The band gap of crystals that contain tin and the search for a wanted value

Which of 8 crystals that contain tin has a band gap of 2.701 eV, within 0.100 eV? To answer this, DD-r2SCANH calculations are run in VASP 6.6.1 on one candidate after another. All structures entering these calculations had previously been relaxed with HSE06. The table below lists the candidates together with their mean atomic mass, which is already known.

| candidate | mean atomic mass (u) |
|---|---|
| SnO2 (rutile) | 50.2 |
| Sn2SeS3 (R-3m) | 68.8 |
| BaCaSn2O6 (P4/mmm) | 51.1 |
| Sr2TiSnO6 (I4/m) | 43.8 |
| CaSn2PbO6 (P4/mmm) | 58.1 |
| Sn4Se7S (R3m) | 88.3 |
| SnO2 (Fd-3m) | 50.2 |
| SnSe2 (Fd-3m) | 92.2 |

Earlier results suggest a useful rule for crystals that contain tin: where the mean atomic mass is higher, the band gap is mostly smaller. The search followed this rule in choosing candidates. The search begins with SnO2 (Fd-3m), for which the calculation gives 5.073 eV. Since the result lies above the target, the next candidate should have a higher mean atomic mass. This is Sn2SeS3, with 68.8 u, and its calculation gives 1.945 eV. With the result too low, CaSn2PbO6 is chosen next for its lower mean atomic mass of 58.1 u. It gives 4.237 eV. Within the three runs that were made, no crystal reached the target. The remaining window for the mean atomic mass, bounded by 58.1 u below and 68.8 u above, follows from the results and from the rule that directed the search, and none of the untried candidates lies inside it. The nearest value obtained was that of Sn2SeS3, 1.945 eV.